## The density of SrHfO3 (I4/mcm) as a function of the biaxial strain in the (001) plane

The target is a density of 7.70 g/cm³ for SrHfO3 (I4/mcm), with a tolerance of 0.01 g/cm³. The setting to be varied is the biaxial strain in the (001) plane. All runs use MACE-MPA-0+D3(BJ) in MACE 0.3.16. Runs are possible at -2.25, -1.5, -0.75 and 0 %, and at no other setting.

We begin at 0 %. The result is 7.61 g/cm³.

So far the result is too low. It is known that stretching a crystal usually lowers its density. The search therefore moves to -1.5 %. The value there is 7.78 g/cm³.

A straight line through the two latest results suggests about -0.79 %. Since -0.75 % is the nearest setting, we run there. It gives 7.70 g/cm³.

This lies within the tolerance of the target, so the search ends.